Locating a target density among crystals of three elements

A density of 5.4 g/cm³, within 0.2 g/cm³, is sought among 10 crystals of three elements, calculating the candidates one by one with PBEsol in VASP 6.6.1. The table gives the known mean atomic mass of each candidate.

| candidate | structure | mean atomic mass (u) |
|---|---|---|
| LaYO3 | R-3c | 55.16 |
| Zn2Cu3Pd | P-3m1 | 71.30 |
| Ca3GeAs | Pm-3m | 53.56 |
| Co2NiIr | P4/mmm | 92.19 |
| Co2Pd3Si10 | Immm | 47.87 |
| CdTiO3 | cubic perovskite | 41.65 |
| Ag2GeO3 | Cmc2_1 | 56.06 |
| AlInO3 | R-3c | 37.96 |
| Na3AsSe3 | R3c | 54.40 |
| LiAlGe | half-Heusler | 35.52 |

Earlier results for crystals of three elements show that those with a higher mean atomic mass mostly have a higher density. The choice of candidate follows this rule. First, Zn2Cu3Pd is calculated, giving 9.4 g/cm³. Since the result is too high, Co2Pd3Si10 is taken next, with its lower mean atomic mass of 47.87 u. It gives 5.5 g/cm³. This crystal is therefore the one sought, found after two runs.